### Dependence of the volume per atom of HfAu2 (I4/mmm) on pressure

The pressure at which HfAu2 (I4/mmm) attains a volume per atom of 17.88 Å³, within 0.04 Å³, is sought through calculations with WC in GPAW. The computed data cover only the settings 0, 3, 6 and 9 GPa.

The search starts at 0 GPa, with 18.19 Å³. It is known that pressure lowers the volume per atom. As the value obtained so far is too high, 6 GPa is chosen next and yields 17.62 Å³. A linear estimate places the target at about 3.3 GPa. The run at the nearest setting, 3 GPa, yields 17.89 Å³. The target of 17.88 Å³ is thus met within the tolerance.